Aim: find among 10 crystals of space group I4/mmm one whose minimum direct gap is 2.43 eV, within 0.09 eV. Candidates are run one by one with LAK in VASP 6.6.1. The geometries used here come from an earlier relaxation with r2SCAN. For guidance, the known mean atomic mass of each candidate:

| candidate | mean atomic mass (u) |
|---|---|
| Ba3PtO4 | 83.88 |
| Ti3Bi4O12 | 61.66 |
| Ba3NiO4 | 66.83 |
| BaC2 | 53.78 |
| SnPb2Se3 | 128.34 |
| Cs2GeSnBr2Cl4 | 75.88 |
| CaC2 | 21.37 |
| SrC2 | 37.21 |
| MgC2 | 16.11 |
| CdPb2Te2Se | 143.50 |

As a guide: in earlier results for crystals of space group I4/mmm, a higher mean atomic mass usually came with a smaller minimum direct gap. First up is SrC2, which gives 2.91 eV. As the result is above the target, the next candidate should have a higher mean atomic mass. Ti3Bi4O12, at 61.66 u, comes out at 3.00 eV. Against expectation, Ti3Bi4O12 lands further from the target. Mean atomic mass is evidently not the only factor, and the search continues. As the result is above the target, the next candidate should have a higher mean atomic mass. Ba3PtO4, at 83.88 u, comes out at 2.28 eV. Linear estimate from the last two results: a mean atomic mass of about 79.25 u. The closest remaining candidate is Cs2GeSnBr2Cl4, at 75.88 u, which gives 0.86 eV. The result for Cs2GeSnBr2Cl4 moved away from the target, against the rule of thumb, so mean atomic mass is not all that counts. The search goes on. Since that is too low, Ba3NiO4 is run next for its lower mean atomic mass (66.83 u). It gives 2.38 eV. This crystal is the one sought, and the search ends.